This entry determines, by calculations with revTPSS in VASP, the biaxial strain in the (10-10) plane that brings the density of NiAs (NiAs type) to 7.826 g/cm³ within 0.010 g/cm³. Only the settings -1.5, 0, +1.5 and +3 % may be used for the runs.

A first run at 0 % gives 8.017 g/cm³. Given that stretching a crystal usually lowers its density, a value that is too high points towards +3 %. The run at that setting gives 7.819 g/cm³. That result lies within the tolerance, and the search is complete. An interpolation between the runs places the exact value of 7.826 g/cm³ at about +2.89 %.